At which pressure does the volume per atom of TiO2 (I4_1/amd) reach 11.14 Å³, within 0.04 Å³? Calculations with PBE in SIESTA answer this. Runs can be made at 0, 3, 6, 9 and 12 GPa only.

The first run is made at 12 GPa. The result is 10.97 Å³.

So far the value was too low. The search moved to 9 GPa because pressure lowers the volume per atom. This run gave 11.15 Å³. This is close enough to the target. The search took two runs in all.